**On the choice of biaxial strain in the (110) plane that gives CoSi2 (fluorite) a desired in-plane stress**

Calculations with PET-MAD-S 1.6 in UPET are used to determine the biaxial strain in the (110) plane at which CoSi2 (fluorite) attains an in-plane stress of 1.897 GPa, to within 0.400 GPa. At our disposal are runs at the settings -1.6, -0.8, +0.8 and +1.6 % and at no others, and it is within this set that the answer has to be found.

Starting at +1.6 %, one obtains 3.554 GPa. It is known that more stretching needs more tensile stress. With the current value too high, this fixes the side on which the search must continue, and the run with +0.8 % returned 1.870 GPa. That is close enough to 1.897 GPa, so no further run is needed. If one interpolates between the runs, the value of exactly 1.897 GPa corresponds to about +0.813 %.